There are 8 candidates, all of them films that contain platinum. We want one with a maximum atomic spin moment of 2.89 μB, accurate to 0.09 μB. The calculations use LDA, run in VASP 6.6.1. All crystal structures had been optimized with PBE before the calculations. We already know the density of states near the Fermi level for every candidate from earlier calculations. They are collected in the following table.

<table>
<tr><th>candidate</th><th>crystal structure</th><th>film</th><th>DOS within 0.2 eV of the Fermi level (states/eV per atom)</th></tr>
<tr><td>Ni3Pt(111)</td><td>Cu3Au type</td><td>8.4 Å</td><td>1.91</td></tr>
<tr><td>VPt3(111)</td><td>Cu3Au type</td><td>6.8 Å</td><td>1.30</td></tr>
<tr><td>Fe2CoPt(010)</td><td>Immm</td><td>4.3 Å</td><td>1.14</td></tr>
<tr><td>NiPt(100)</td><td>–</td><td>9 Å, Pt at the surface</td><td>1.85</td></tr>
<tr><td>MnFeCoPt(110)</td><td>P4mm</td><td>8.2 Å</td><td>0.83</td></tr>
<tr><td>Ni2PtRu(100)</td><td>–</td><td>9 Å, Ru at the surface</td><td>1.98</td></tr>
<tr><td>Ni2PdPt(100)</td><td>–</td><td>9 Å, Pd at the surface</td><td>1.78</td></tr>
<tr><td>Ni2CuPt(100)</td><td>–</td><td>9 Å, Cu at the surface</td><td>1.53</td></tr>
</table>

We can use a trend found in earlier results for films that contain platinum. In these crystals, the maximum atomic spin moment is mostly smaller where the density of states near the Fermi level is higher. That guides our choice.

We start with VPt3(111). The calculation gives 1.07 μB. The result falls short of the target. The next candidate should have a lower density of states near the Fermi level. We take MnFeCoPt(110), whose density of states near the Fermi level is 0.83 states/eV per atom, and obtain 3.77 μB. The last result lies above the target. We pick Fe2CoPt(010), since its density of states near the Fermi level of 1.14 states/eV per atom is higher. Its result is 2.88 μB. This is within the tolerance. So this crystal is the one we were looking for.